Among 13 films with (100) faces, which one has an ionisation energy of 5.7 eV? The tolerance is 0.1 eV. Candidates are calculated one after another with r2SCAN in VASP.

Earlier calculations give the mean nearest-neighbour distance for every candidate. The following table lists them.

```
candidate      crystal structure    film  mean nearest-neighbour distance (Å)
Sc5InN6(100)                C2/m   6.8 Å                                2.224
BPS4(100)                    I-4  10.6 Å                                1.938
CaLaAlO4(100)               I4mm   9.3 Å                                2.020
AlIn2Sb3(100)              I-4m2   4.5 Å                                2.717
Al2BAsP2(100)               Imm2   9.2 Å                                2.115
HfSiO4(100)              P-42_1m   9.0 Å                                1.728
NiSi2P3(100)                Imm2   7.0 Å                                2.203
HfSnO4(100)                 C2/m   5.3 Å                                2.040
HfTiO4(100)                 Pmma   3.9 Å                                1.903
LaCuSO(100)               P4/nmm   5.9 Å                                2.258
Ga2O3(100)                  C2/m  17.9 Å                                1.868
InCl(100)                   Cmcm   8.6 Å                                2.815
TlS(100)                  I4/mcm  11.5 Å                                2.752
```

For films with (100) faces, earlier results link the mean nearest-neighbour distance and the ionisation energy. Where the mean nearest-neighbour distance is larger, the ionisation energy is mostly lower. This guides the selection.

The calculation for CaLaAlO4(100) comes first. It yields 4.5 eV.

This is too low. A crystal with a smaller mean nearest-neighbour distance is next: HfSiO4(100), with 1.728 Å. It gives 7.7 eV.

The target is estimated at a mean nearest-neighbour distance of about 1.911 Å by a straight line through the last two points, and HfTiO4(100), with 1.903 Å, is the closest remaining choice. It gives 7.4 eV.

This is too high. A crystal with a larger mean nearest-neighbour distance is next: BPS4(100), with 1.938 Å. It gives 5.8 eV.

This crystal meets the requirement. The search ends after four runs.